# Setting the in-plane stress of ZrTiSi4 (F222) by adjusting the biaxial strain in the (010) plane

The aim is to find the biaxial strain in the (010) plane giving ZrTiSi4 (F222) an in-plane stress of -7.5 GPa, accurate to 0.7 GPa. Each run is an r2SCAN calculation in GPAW 26.7.0. Only the settings -1.6, -0.8, +0.8 and +1.6 % are available for runs.

A first calculation at -0.8 % yields -3.5 GPa. The value so far is too high. Since more stretching needs more tensile stress, the next run moves to -1.6 %, which gives -7.2 GPa. This meets the target of -7.5 GPa within the tolerance, so no further runs are needed.